## Dependence of the volume per atom of BaS (rock salt) on biaxial strain in the (111) plane

For BaS (rock salt), the biaxial strain in the (111) plane is varied until the volume per atom is within 0.060 Å³ of 33.935 Å³. All runs use PBE in CP2K 2026.2. No runs are provided outside the set -1.5, -0.75, 0, +0.75 and +1.5 %.

Starting value: 33.457 Å³ at −1.5 %.

Value so far: too low. Physically, stretching a crystal usually gives it more volume. The search therefore moves to 0 %, with the result 34.077 Å³.

Target bracketed by −1.5 % and 0 %. Next run at −0.75 %: 33.770 Å³.

Between −0.75 % and 0 %, which are neighbours in the set of settings, the result crosses 33.935 Å³ without coming within the tolerance. Closest: 0 %, 34.077 Å³. Estimated position of 33.935 Å³ by linear interpolation: about −0.35 %.